Finding the biaxial strain in the (010) plane that sets the volume per atom of TaNb4N5 (Amm2)

Calculations with PBEsol in VASP are used to locate the biaxial strain in the (010) plane at which the volume per atom of TaNb4N5 (Amm2) equals 11.008 Å³ to within 0.020 Å³. Runs are available only at 0, +0.8, +1.6 and +2.4 %.

A first calculation at 0 % yields 10.647 Å³. The result so far is too low. Since stretching a crystal usually gives it more volume, the next run uses +0.8 %, which gives 10.765 Å³. The last two results, joined by a straight line, point to about +2.45 %. We run the nearest available setting, +2.4 %, and obtain 11.021 Å³. The result matches the target of 11.008 Å³ within the tolerance, so the search stops after three runs.